LAK calculations in VASP 6.6.1 are run one candidate at a time to find which of 16 crystals of four elements has a band gap of 5.034 eV, within 0.100 eV. Before these calculations, all structures were relaxed with PBE.

The table lists the mean atomic mass of each candidate, which is already known.

```
candidate	structure	mean atomic mass (u)
Sr3Hf2NbO9	P4/mmm	57
NbRuMo2O10	P4mm	39
ZrNbPb2O6	P4/mmm	69
Zn3Cd3Te2C2	Cmm2	81
LaTaSi2O8	I-4	42
Y2SiGeO7	Cm	36
GaB3Sb2P2	R3m	51
YSc2InN4	I-4m2	44
Al4In4P3N5	Pm	46
KLiTa2O6	R32	50
Al2GaAs2P	Imm2	51
Fe2Ni4CuPt	P2/m	76
Ba2TiWO6	P4/mmm	60
ScAlInN3	Cm	38
Ga2InBP4	P3m1	49
Pd4AsP3Br4	P1	76
```

In earlier results for crystals of four elements, crystals with a higher mean atomic mass mostly show a smaller band gap, and the candidates are chosen accordingly. The first candidate is LaTaSi2O8, with a band gap of 3.635 eV. Since the result is too low, Y2SiGeO7 is chosen for its lower mean atomic mass (36 u). It gives 4.967 eV. That value lies within the tolerance, and the search among crystals ends here after two runs.